Using SIESTA 5.4.2 with PBEsol+D3, the elastic constant C13 was computed candidate by candidate to find which of 13 crystals of space group R-3m comes to 66.24 GPa within 2.00 GPa. From earlier calculations, the mean nearest-neighbour distance is already known for every candidate. These values are collected below.

| candidate | mean nearest-neighbour distance (Å) |
|---|---|
| Ca2AsBr | 2.9176 |
| AlCuSe2 | 2.3278 |
| AlAgO2 | 1.9599 |
| Ca2AsCl | 2.8836 |
| NaAgBr2 | 2.8592 |
| As2Te2Se | 2.8234 |
| MgGeN2 | 2.0850 |
| LiInS2 | 2.6255 |
| NaAgF2 | 2.3241 |
| AlCuO2 | 1.8672 |
| SrMgSe2 | 2.8484 |
| P2Te2Se | 2.7104 |
| LiInO2 | 2.2066 |

Among crystals of space group R-3m, a larger mean nearest-neighbour distance has mostly gone with a lower elastic constant C13 in earlier results, and the choice of candidates follows this trend. First in line is NaAgBr2, yielding 29.55 GPa. Below target. Next is MgGeN2, chosen for its smaller mean nearest-neighbour distance (2.0850 Å), with the result 47.11 GPa. Since the value is below the target, the next choice is AlCuO2, whose mean nearest-neighbour distance is smaller at 1.8672 Å. The result is 88.37 GPa. The linear estimate based on the last two results is a mean nearest-neighbour distance of about 1.9840 Å. Of the candidates not yet calculated, AlAgO2 (1.9599 Å) lies nearest and yields 67.34 GPa. This matches 66.24 GPa within the tolerance, and the search ends with this crystal.